The question was which of 11 crystals of space group I4/mmm would reach a formation energy of -0.426 eV/atom, to within 0.090 eV/atom. To answer it, the formation energy was calculated for one candidate after another with SevenNet-0, using SevenNet. For each candidate, the mean nearest-neighbour distance was known from earlier calculations. The values were as follows.

```
candidate,mean nearest-neighbour distance (Å)
Ba4Zr2SnPbO12,2.29
ZrTa2N3,2.19
Sn3SeS2,2.89
Sr2Ti2As2OF2,2.39
CaSc2CO2,2.24
Hf2GeO6,2.16
Al2Mo,2.72
Sr4Hf3O10,2.21
Si2Sn,2.67
Sr2Ti2Sb2OF2,2.44
Sr2Ti2Bi2OF2,2.47
```

Since earlier results for crystals of space group I4/mmm mostly paired a larger mean nearest-neighbour distance with a higher formation energy, this was used to decide which candidate to try.

For the first candidate, Sr2Ti2Sb2OF2, the formation energy was -2.254 eV/atom.

The value was too low. The next candidate therefore had a larger mean nearest-neighbour distance: Sn3SeS2, with 2.89 Å, which gave -0.409 eV/atom.

This crystal was therefore the one sought, found after two runs.